# Searching zinc-doped crystals for a wanted maximum gap near the Fermi level

We have 11 zinc-doped crystals. We want one with a maximum gap near the Fermi level of 5.04 eV, give or take 0.10 eV. Each candidate is calculated separately with PBE in the unnamed code.

From earlier calculations, we already know the distance to the site's neighbours of each candidate. Here they are.

\begin{tabular}{lrrr}
\hline
candidate & crystal structure & defect & mean distance to neighbours (Å) \\
\hline
Al3BN4 & Cmc2\_1 & Zn-doped, cell of 48 atoms & 1.989 \\
ScInSi2O7 & C2 & Zn-doped, cell of 44 atoms & 2.196 \\
AlGaIn2O6 & P-6m2 & Zn-doped, cell of 30 atoms & 2.145 \\
Ga4As3P & R3m & Zn-doped, −0.5\% biaxial strain in the (0001) plane, cell of 32 atoms & 2.421 \\
ScPO4 & I-4 & Zn-doped, cell of 24 atoms & 1.932 \\
Ga4In2SeS5 & – & Zn-doped, sheet, cell of 36 atoms & 2.466 \\
In6AsP5 & C222 & Zn-doped, cell of 24 atoms & 2.441 \\
YGa2N3 & P3m1 & Zn-doped, cell of 24 atoms & 2.096 \\
Ga2HgS4 & I-4 & Zn-doped, cell of 35 atoms & 2.384 \\
AlGa4In3P8 & Pm & Zn-doped, cell of 32 atoms & 2.397 \\
Tl3AsSe3 & R3m & Zn-doped, cell of 28 atoms & 2.427 \\
\hline
\end{tabular}

Earlier results give us a hint for zinc-doped crystals. Those with a larger distance to the site's neighbours mostly have a smaller maximum gap near the Fermi level. We let this guide the choice. First up is Zn-doped AlGaIn2O6, which gives 1.68 eV. We fell short. So we pick Zn-doped ScPO4, which has a smaller distance to the site's neighbours of 1.932 Å. The result is 5.03 eV. That is close enough to the target. This crystal is the one, and it took two runs to find.